Determination of the biaxial strain in the (0001) plane that yields a prescribed band gap in HfZn2SnO6 (R3)

The aim is a band gap of 2.677 eV for HfZn2SnO6 (R3), with a tolerance of 0.010 eV. The required biaxial strain in the (0001) plane is located by a series of PBEsol calculations in Quantum ESPRESSO 7.5. The settings considered here are restricted to -2, -1, 0, +1 and +2 %.

A first calculation at 0 % gives 2.652 eV. The result falls short of the target. A second run, at -2 %, is needed to establish the direction, and it gives 2.746 eV.

From a straight line through the two most recent results, the target is expected at about -0.5 %. The run is made at -1 %, the nearest available setting, and gives 2.705 eV. The results for -1 % and 0 % lie on either side of 2.677 eV, and no other settings are available between them. Since both miss the tolerance, the search is concluded without success. The closer result, 2.652 eV, belongs to 0 %, and a linear estimate places the target near -0.5 %.

The following table gathers every run reported here, in order of execution.

```
strain (%)  band gap (eV)
0                   2.652
-2                  2.746
-1                  2.705
```